### Required biaxial strain in the (001) plane for a given in-plane stress of CdP2 (Pna2_1)

For CdP2 (Pna2_1) I looked for the biaxial strain in the (001) plane that gives an in-plane stress of -1.1 GPa, accepting a deviation of up to 0.3 GPa. The calculations were done with HSE06 in the unnamed code. My runs are limited to -2.4, -1.2, +1.2 and +2.4 %.

Starting point: -2.4 %, with a result of -2.7 GPa. The value so far is too low. Since more stretching needs more tensile stress, I moved to -1.2 %, which gave -1.3 GPa. The result is within tolerance of the target, so no further runs are needed. Total: two runs.